Here is how I searched the 14 crystals that contain lead for one with a mean nearest-neighbour distance of 3.13 Å, to within 0.05 Å. Each mean nearest-neighbour distance was calculated separately with PBEsol in GPAW.

Below is a table of the candidates with their mean atomic mass, known in advance.

| candidate | structure | mean atomic mass (u) |
|---|---|---|
| Ge9Pb | Imm2 | 86 |
| ZrPb3 | I4/mmm | 178 |
| Li2InPb | Heusler | 84 |
| SiSnPbC | Pmn2_1 | 92 |
| Sn3PbTe4 | Pm-3m | 134 |
| TaFePb2O6 | Pmna | 75 |
| YAuPb | half-Heusler | 164 |
| SrTi2PbO6 | P4/mmm | 49 |
| Pb3Se2S | Immm | 135 |
| Si4GeSnPbC5 | Cm | 48 |
| Fe3Pb | Fm-3m | 94 |
| NbMnSi2Pb2 | C2/m | 103 |
| MgFePbH6 | F-43m | 33 |
| ScTaPb2Se6 | Fm-3m | 111 |

For crystals that contain lead, earlier results show the mean atomic mass and mean nearest-neighbour distance mostly rise together: where the mean atomic mass is higher, the mean nearest-neighbour distance is mostly larger as well. That guided the choice.

1. I started with Ge9Pb, whose mean nearest-neighbour distance came out at 2.49 Å.
2. To bring the value up, the next candidate needed a higher mean atomic mass, so I took Pb3Se2S (135 u), which gave 2.99 Å.
3. That is too low, so next I took a crystal with a higher mean atomic mass: YAuPb, whose mean atomic mass is 164 u. It gave 2.91 Å.
4. Contrary to the rule of thumb, YAuPb took the value further from the target, which shows that the mean atomic mass does not decide everything. The search went on nonetheless. Being too low, the result pointed to a crystal with a higher mean atomic mass. That was ZrPb3, at 178 u, with a result of 3.15 Å.

That makes this crystal the one being looked for, and the search stops here.